Calculations with PBEsol in the unnamed plane-wave code are used to find out at which biaxial strain in the (0001) plane the mean nearest-neighbour distance of Mg5Zn3O8 (R3m) equals 2.087 Å, to within 0.001 Å. No run can be made at settings other than -2.25, -1.5, -0.75 and 0 %.

A first run is made at 0 %. It gives 2.111 Å. The next setting follows from the fact that stretching a crystal usually moves its atoms apart. Since the value so far is too high, the run is made at -1.5 %, and the result is 2.095 Å. From the last two runs, a linear estimate puts the target at about -2.25 %. The run is made at -2.25 %, the nearest available setting, and gives 2.087 Å. With this result inside the tolerance, the workflow stops, having used three runs in total.

Each run mentioned above is summarised in the table that follows, in the order it was made.

```
strain (%)  mean nearest-neighbour distance (Å)
0                                         2.111
-1.5                                      2.095
-2.25                                     2.087
```